Here 13 crystals that contain nitrogen are searched for a band gap of 3.09 eV, within 0.20 eV, with one candidate at a time calculated by HLE17 in VASP. The structures used here had been relaxed beforehand with HSE06.

Each candidate's mean atomic mass is known beforehand and appears in the table below.

```
candidate,mean atomic mass (u)
SbNO (I2_12_12_1),50.59
YN (rock salt),51.46
ScN (zinc blende),29.48
BN (wurtzite),12.41
SrZrN2 (R-3m),51.71
CaHfN2 (P4/nmm),61.65
Sc3Ga5N8 (I-4m2),37.22
TaNO (P2_1/c),70.32
BaHfN2 (P4/nmm),85.96
HfPbN2 (P4/nmm),103.43
GaN (zinc blende),41.87
AlN (wurtzite),20.49
ScBN2 (P3m1),20.95
```

The choice is guided by earlier results for crystals that contain nitrogen: in these, a higher mean atomic mass mostly comes with a smaller band gap. To begin with, CaHfN2 is calculated and yields 2.09 eV. Next, because the value is too low, comes GaN, whose mean atomic mass of 41.87 u is lower. Its result is 2.30 eV. Too low a result calls for a lower mean atomic mass, and ScN, with 29.48 u, gives 2.97 eV. The crystal thus meets the target within the tolerance, and the search ended.